Selecting from bismuth-doped crystals a crystal with a wanted change in volume per atom

Find, among 13 bismuth-doped crystals, one with a change in volume per atom of -1.04 % within 0.20 %. Each candidate is calculated in turn with r2SCAN in the unnamed plane-wave code.

Start from distance to the site's neighbours, known for each candidate from earlier calculations.

```
candidate   crystal structure                      defect  mean distance to neighbours (Å)
AuSbTe                   C2/c  Bi-doped, cell of 36 atoms                            3.231
MnF2                 P4_2/mnm  Bi-doped, cell of 24 atoms                            2.412
Zn3TeSeS                 P3m1  Bi-doped, cell of 36 atoms                            2.685
Mg2SiGeN4                P2_1  Bi-doped, cell of 32 atoms                            2.450
InTe                rock salt  Bi-doped, cell of 32 atoms                            3.159
Y4Te4SeS                 Imm2  Bi-doped, cell of 30 atoms                            3.203
BaAu2SnS4              C222_1  Bi-doped, cell of 32 atoms                            2.666
Hf2CN                   P-3m1  Bi-doped, cell of 36 atoms                            2.475
MgPbTeSe                  R3m  Bi-doped, cell of 28 atoms                            3.140
CoSi2                fluorite  Bi-doped, cell of 24 atoms                            2.451
Ga4SnSb2Te              I-42m  Bi-doped, cell of 32 atoms                            2.739
Ag3AsS4                Pmn2_1  Bi-doped, cell of 32 atoms                            2.497
La2MgGeO6                 R-3  Bi-doped, cell of 70 atoms                            2.150
```

For bismuth-doped crystals, earlier results show that those with a larger distance to the site's neighbours mostly have a smaller change in volume per atom, so the choice follows distance to the site's neighbours.

1. Candidate 1 is Bi-doped BaAu2SnS4, which gives 0.33 %.
2. To bring the value down, we choose a larger distance to the site's neighbours. Bi-doped Ga4SnSb2Te has 2.739 Å and gives 0.11 %.
3. A straight line through the last two results puts the target at a distance to the site's neighbours of about 3.121 Å. Of the crystals left, Bi-doped MgPbTeSe comes nearest (3.140 Å), and it gives 0.10 %.
4. This is too high, so a crystal with a larger distance to the site's neighbours comes next: Bi-doped AuSbTe, with a distance to the site's neighbours of 3.231 Å. It gives -0.99 %.

Its value matches -1.04 % within the tolerance, so this is the crystal looked for.